The task is to find which of 8 crystals of space group I4mm has an effective hole mass of 0.31 mₑ, within 0.01 mₑ. The effective hole mass is calculated for one candidate at a time, with r2SCAN in the unnamed plane-wave code. Earlier calculations give the minimum direct gap of each candidate. The table lists them.

| candidate | minimum direct gap (eV) |
|---|---|
| Ca4BiSbO | 1.53 |
| YBiTeO2 | 1.81 |
| Sr2Ca2BiSbO | 1.27 |
| BaSrCa2Sb2O | 1.00 |
| HfTiPb2O6 | 3.09 |
| Ca4BiPO | 1.57 |
| Ca4BiAsO | 1.63 |
| HfTiGe2O6 | 3.08 |

Earlier results cover crystals of space group I4mm. In them, a larger effective hole mass usually accompanies a larger minimum direct gap. That trend guides which candidate comes next.

Ca4BiSbO is calculated first. Its effective hole mass is 0.26 mₑ. The result is below the target. So a crystal with a larger minimum direct gap comes next: YBiTeO2, at 1.81 eV. It yields 0.42 mₑ. Linear estimate: the target lies at a minimum direct gap of about 1.62 eV. Among those left, Ca4BiAsO is closest, with 1.63 eV. It gives 0.31 mₑ. This crystal is the one sought. The search ends.